# Finding the right biaxial strain in the (0001) plane for the band gap of MgCdTeS (P3m1)

The aim was a band gap of 0.50 eV for MgCdTeS (P3m1), within 0.01 eV, by adjusting the biaxial strain in the (0001) plane. All runs were PBEsol calculations in FLEUR MaX-R8.1. The calculations can only be run at -3.6, -2.4, -1.2 and 0 %.

Starting at 0 %, I obtained 0.57 eV. The first run used a setting at one end of the range, and its result was too high. That leaves only the settings on one side, so I tried −2.4 % next, which gave 0.50 eV. That falls within the tolerance, so no further runs were needed.